# Screening crystals of space group P3m1 for a target Young's modulus

Our goal is a crystal with a Young's modulus of 48.19 GPa, within 8.00 GPa, among 12 crystals of space group P3m1. With SevenNet-0 in SevenNet, we calculate one candidate at a time until we find one.

Earlier calculations already give the mean nearest-neighbour distance for each candidate, as listed in the following table.

| candidate | mean nearest-neighbour distance (Å) |
|---|---|
| Hg4TeSe3 | 2.7293 |
| ZrTiNbO6 | 2.1217 |
| Al3CoCu | 2.4283 |
| TaNb3CN3 | 2.0101 |
| TiWN | 2.0787 |
| In3TlSb4 | 2.8705 |
| ZrHfVO6 | 2.1136 |
| Co3NiSiGe | 2.3441 |
| Zr2Cr2SiC3 | 2.2060 |
| Ga3CoCu | 2.4310 |
| GaIn3Sb2As2 | 2.6897 |
| Al2PN | 2.0107 |

The choice of candidates is guided by earlier results for crystals of space group P3m1, in which a larger mean nearest-neighbour distance mostly comes with a lower Young's modulus.

As a first candidate we take Zr2Cr2SiC3, which gives 223.02 GPa.

Because the value is above the target, we look for a larger mean nearest-neighbour distance and take Hg4TeSe3 (2.7293 Å). Its result is 20.98 GPa.

From the last two results, a linear estimate gives a mean nearest-neighbour distance of roughly 2.6588 Å. Among the candidates left, GaIn3Sb2As2 is nearest with 2.6897 Å. The result is 35.73 GPa.

The result lies below the target. Following the rule of thumb, we pick a crystal whose mean nearest-neighbour distance is smaller, namely Ga3CoCu (2.4310 Å), and obtain 73.45 GPa.

At this point the search comes to an end without finding the crystal it was meant to find. What we have learned so far, together with the guiding rule, narrows the expected mean nearest-neighbour distance to the range from 2.4310 Å to 2.6897 Å, but no candidate left untried has a value in that range. Of all the crystals computed, GaIn3Sb2As2 came closest, with 35.73 GPa.